## Matching a required elastic constant C44 within crystals that contain aluminium

The aim is to find which of 11 crystals that contain aluminium has an elastic constant C44 of 24.8 GPa, to within 3.0 GPa. The elastic constant C44 is calculated for one candidate at a time with PET-OMat-S in UPET. Each candidate's formation energy is already known from earlier work and is given in the table below.

```
candidate	structure	formation energy (eV/atom)
ScAlGa2N4	P-42m	-0.963
Zn2AlAuTe4	I-42m	-0.389
La3AlGe	Pm-3m	-0.106
AlGa4As5	R3m	-0.361
Al2GaSb3	P3m1	-0.144
V3Al3N8	P-6	-0.911
AlMo3	Cu3Au type	0.058
Mn4Al5Ni	P4/mmm	-0.372
Al4Ni3Cu2Pt	P3m1	-0.447
Ti5Al10Co	P4mm	-0.409
Al2RhIr	P3m1	-0.354
```

Among crystals that contain aluminium, a higher formation energy has mostly gone with a lower elastic constant C44 in earlier results. The search uses this to pick the next candidate.

First, Al2RhIr is calculated: 21.4 GPa. Too low, so Zn2AlAuTe4 is chosen next for its lower formation energy of -0.389 eV/atom. Its result is 26.6 GPa. This is the crystal being sought, so the search ends here.